Crystals that contain antimony selected by maximum zone-centre phonon frequency without LO shift

Calculations with r2SCAN+D3(BJ) in the unnamed code, carried out for one candidate at a time, are used to find which of 14 crystals that contain antimony has a maximum zone-centre phonon frequency without LO shift of 751.7 cm⁻¹ within 30.0 cm⁻¹.

The table below lists the mean nearest-neighbour distance of each candidate, taken from earlier calculations.

```
candidate	structure	mean nearest-neighbour distance (Å)
ScSbTeSe2	R3m	2.80
LuSbO4	I4_1/a	1.96
GaSb	wurtzite	2.64
Al4GaSb5	R3m	2.66
SbBr3O	C2/m	2.40
BSbO4	I4_1/amd	1.57
Sb2Te3	R-3m	3.03
AlBSbN	P-6m2	1.99
AlSb	wurtzite	2.66
Sb4Te4SeS	P2/m	2.95
Sb2S3	Pnma	2.50
Sb4TeSe5	Cm	2.83
BiSbTe3	P2/m	3.05
SrCaSbI	P4/mmm	3.18
```

In earlier work on crystals that contain antimony, crystals with a larger mean nearest-neighbour distance were mostly found to have a lower maximum zone-centre phonon frequency without LO shift. The search uses this tendency to select candidates. The initial calculation, for BSbO4, yields 983.6 cm⁻¹. As the result exceeds the target, the next candidate has a larger mean nearest-neighbour distance. This is LuSbO4, at 1.96 Å, which gives 747.4 cm⁻¹. With its result inside the tolerance, this crystal is the one sought, and no further candidates are examined.